**Choosing among crystals that contain aluminium by bulk modulus**

We search 11 crystals that contain aluminium for a bulk modulus of 173.1 GPa, with a tolerance of 5.0 GPa, calculating one candidate at a time with PBE in VASP. Earlier calculations give the formation energy of each candidate, as listed in the table below.

| candidate | structure | formation energy (eV/atom) |
|---|---|---|
| Al3BiO6 | R3 | -2.428 |
| Al3GaO6 | R3 | -2.712 |
| AlIn4SbP4 | Cm | -0.239 |
| Ga3AlAs4 | P-4m2 | -0.379 |
| Al5AsP4 | R3m | -0.596 |
| Al2SbAs | Pmn2_1 | -0.304 |
| Al3Mo2 | I4/mmm | -0.099 |
| Li2AlAg | Heusler | -0.163 |
| GaAlSb2 | P-4m2 | -0.162 |
| TiAlIr | P3m1 | -0.434 |
| Al4SbAs3 | P-43m | -0.380 |

Among crystals that contain aluminium, a higher formation energy has mostly gone with a lower bulk modulus in earlier results. This helps us decide which candidate to try.

Our first candidate, AlIn4SbP4, gives 55.2 GPa. The result is below the target, so we move to a crystal with a lower formation energy. We choose Al3BiO6 (-2.428 eV/atom), which gives 172.6 GPa. This crystal meets the requirement, so no further candidates need to be checked.